Which biaxial strain in the (010) plane gives the wanted minimum direct gap for Ge2SiN4 (P2_1/m)

The minimum direct gap of Ge2SiN4 (P2_1/m) should come to 4.900 eV, within 0.040 eV. I search over the biaxial strain in the (010) plane, with PBE0@PBE in GPAW. Before computing the values, I relaxed the structures with PBE. My choice is limited to -2.4, -1.6, -0.8 and 0 %.

Starting point 0 %. Result: 4.800 eV. Since the first run sat at an extreme setting and gave too low a value, only one direction is left to search. The next run used -0.8 %. It gave 4.984 eV. There is no setting to report. The target sits between the results for the adjacent settings -0.8 % and 0 %, and neither is close enough. Of the two, -0.8 % is closer (4.984 eV). On a straight line between them, 4.900 eV corresponds to about -0.43 %.